Finding the strain along [0001] under uniaxial stress that gives Si7PbC8 (P3m1) the wanted density

The task is to find out at which strain along [0001] under uniaxial stress the density of Si7PbC8 (P3m1) equals 4.401 g/cm³, within 0.004 g/cm³, using calculations with GFN1-xTB in tblite 0.8.0. We can only run the calculations at the following settings: -3, -2, -1 and 0 %. Values in between are not available.

The first run, at 0 %, gives 4.342 g/cm³. The current result is too low. We can use what we know, namely that stretching a crystal usually lowers its density, to pick −2 % as the next setting. It gives 4.401 g/cm³. Good, that lies within the tolerance of the target value. The search ends here.